### Choosing the strain along [111] under uniaxial stress that gives TiN (rock salt) a wanted basal-plane product of resistivity and mean free path

The question here is at which strain along [111] under uniaxial stress the basal-plane product of resistivity and mean free path of TiN (rock salt) reaches 5.95 ×10⁻¹⁶ Ω m², within 0.01 ×10⁻¹⁶ Ω m², and we answer it with r2SCAN calculations in the unnamed code. Now, runs can be done at -2, -1, +1 and +2 %, but not at any other setting.

We start at -2 %, which gives 6.09 ×10⁻¹⁶ Ω m². The first run lay at the limit of the available settings, and its value is too high. Of the settings left, +1 % is taken next. The result is 5.95 ×10⁻¹⁶ Ω m². That does it: at +1 % we get 5.95 ×10⁻¹⁶ Ω m², which meets the target of 5.95 ×10⁻¹⁶ Ω m², after two runs.